# A search of crystals of three elements for a prescribed band gap

Among 15 crystals of three elements, we seek a crystal whose band gap equals 3.47 eV to within 0.20 eV. Candidates are calculated one after the other with BLYP, using VASP 6.6.1. Structural relaxation preceded the calculations and was carried out with PBEsol. The following table lists the candidates together with the mean atomic mass of each, already known.

```json
[
  {"candidate": "KInSe2 (I-42d)", "mean atomic mass (u)": 78},
  {"candidate": "ZrSi2N4 (R3m)", "mean atomic mass (u)": 29},
  {"candidate": "Sc3AlO6 (R3)", "mean atomic mass (u)": 26},
  {"candidate": "YNbO4 (P2/c)", "mean atomic mass (u)": 41},
  {"candidate": "BeSnP2 (I-42d)", "mean atomic mass (u)": 47},
  {"candidate": "KNbO3 (cubic perovskite)", "mean atomic mass (u)": 36},
  {"candidate": "MgTiO3 (R-3)", "mean atomic mass (u)": 24},
  {"candidate": "Pt6Si2Ge (P-62m)", "mean atomic mass (u)": 144},
  {"candidate": "HgPbF3 (R3c)", "mean atomic mass (u)": 93},
  {"candidate": "Sc2GaN3 (I4/mmm)", "mean atomic mass (u)": 34},
  {"candidate": "MnFeF6 (R-3)", "mean atomic mass (u)": 28},
  {"candidate": "VCoSi (Pnma)", "mean atomic mass (u)": 46},
  {"candidate": "Fe4CoPt5 (P4/mmm)", "mean atomic mass (u)": 126},
  {"candidate": "CuAuSn2 (Imm2)", "mean atomic mass (u)": 124},
  {"candidate": "Cs2SnF6 (Fm-3m)", "mean atomic mass (u)": 55}
]
```

In earlier results for crystals of three elements, the mean atomic mass and the band gap mostly move in opposite directions, a higher mean atomic mass corresponding to a smaller band gap. This trend directs the search. The search begins with ZrSi2N4. Its band gap is 2.24 eV. Being below the target, the result points to a crystal with a lower mean atomic mass. For MgTiO3, with 24 u, the calculation gives 3.59 eV. Since this crystal matches the target of 3.47 eV, the search concludes with it.